## Finding the biaxial strain in the (11-20) plane that gives SiO2 (P6_222) a target mean nearest-neighbour distance

Using VASP at the LDA level, we searched for the biaxial strain in the (11-20) plane giving SiO2 (P6_222) a mean nearest-neighbour distance of 1.6096 Å, within 0.0007 Å. The settings open to us are limited to 0, +1, +2 and +3 %.

A first calculation at +3 % yields 1.6192 Å. Because stretching a crystal usually moves its atoms apart, a result that is too high calls for a move towards +2 %. That run gives 1.6152 Å. A straight line through the last two runs reaches the target at about +0.6 %. The nearest available setting is +1 %, which gives 1.6116 Å. From the last two runs, a linear estimate gives roughly +0.4 %. The run at 0 %, the closest available, yields 1.6083 Å. The search ends without a match. The results for 0 % and +1 %, which are neighbours, bracket 1.6096 Å, yet both fall outside the tolerance. 0 % comes closest with 1.6083 Å. Linear interpolation puts the target at about +0.4 %.

For reference, the table below gives every run in the order it was made.

| strain (%) | mean nearest-neighbour distance (Å) |
|---|---|
| 3 | 1.6192 |
| 2 | 1.6152 |
| 1 | 1.6116 |
| 0 | 1.6083 |